This search determines the share of Bi replaced by Sc that brings the mean nearest-neighbour distance of Bi2SeO2 (I4/mmm) to 2.3434 Å, within 0.0100 Å. Calculations use SevenNet-0 and are performed in SevenNet. Runs are available only at the following settings: 0, 25, 50, 75 and 100 %.

The first run is made at 75 % and gives 2.3052 Å.

The value is too low, and the direction of change is not yet known. A second run at 50 % gives 2.3439 Å.

The result agrees with the target of 2.3434 Å within the tolerance. The search is complete after two runs.

Interpolation between the runs gives exactly 2.3434 Å at about 50.3 %.